**Screening crystals that contain antimony for a given estimated Vickers hardness**

The aim is to find which of 9 crystals that contain antimony has an estimated Vickers hardness of 2.4 GPa, within 0.1 GPa. The estimated Vickers hardness is calculated for one candidate at a time, with SevenNet-0 in SevenNet. The candidates are listed below together with their bulk modulus. Each value is taken from earlier calculations.

| candidate | bulk modulus (GPa) |
|---|---|
| In3SbAs2 (Cm) | 39.6 |
| Ga6SbAsP4 (Cm) | 66.6 |
| AlGa2InSb4 (Pmm2) | 41.4 |
| Al3Sb2As (P3m1) | 53.3 |
| GaInSb2 (Ima2) | 36.5 |
| Al4BSb2As3 (Imm2) | 71.1 |
| Al6Sb5As (P3m1) | 51.6 |
| Ga5Sb2As2P (R3m) | 48.3 |
| In3SbAsP (Imm2) | 42.5 |

Within crystals that contain antimony, earlier results show a trend. Those whose bulk modulus is higher mostly have an estimated Vickers hardness that is higher. This trend guides which candidate is taken next.

Beginning with Ga6SbAsP4, the calculated estimated Vickers hardness is 4.2 GPa. The result is above the target. The next candidate, In3SbAsP, has a lower bulk modulus of 42.5 GPa and gives 2.2 GPa. Line through the last two results: bulk modulus ≈ 44.9 GPa. Nearest candidate left is Ga5Sb2As2P at 48.3 GPa. It gives 2.8 GPa. The search ended after three runs without a match. The results so far and the rule that guided the search place the wanted crystal at a bulk modulus between 42.5 GPa and 48.3 GPa. None of the untried candidates has a bulk modulus in that interval. The closest result was that of In3SbAsP, at 2.2 GPa.